What we set out to find was the share of Co replaced by Pt that brought the net spin moment per atom of Co (fcc) to 0.5 μB within 0.1 μB, using WC calculations in FLEUR MaX-R8.1. We did not relax the structures in these runs. That had been done beforehand with r2SCAN. Only the settings 0, 12.5, 50 and 87.5 % are admissible for the calculations.

The first run, at 12.5 %, gave 1.5 μB.

The value was above the target, but a single point did not show the direction, so we tried 50 % next and got 1.1 μB.

We were moving the right way without getting there yet, so we pushed on to 87.5 % and got 0.5 μB.

So we had hit the target within the tolerance and stopped.